**Search over pressure for a given density of BaZrCl2O2 (P4mm)**

The runs below seek the pressure at which BaZrCl2O2 (P4mm) has a density of 5.32 g/cm³, within 0.05 g/cm³. All of them were carried out with PBEsol in VASP. Calculations in this data set can be run only at 0, 4, 8 and 16 GPa, and no intermediate settings are available.

The search begins at 0 GPa, where the result is 4.91 g/cm³. The result up to here was too low. Given that pressure raises the density, the appropriate next setting was 8 GPa, and it gave 5.57 g/cm³.

A straight line through the last two runs reaches the target at about 5.0 GPa. The nearest available setting is 4 GPa, and the run there gives 5.35 g/cm³. That result lies close enough to the target of 5.32 g/cm³, and no further runs were needed.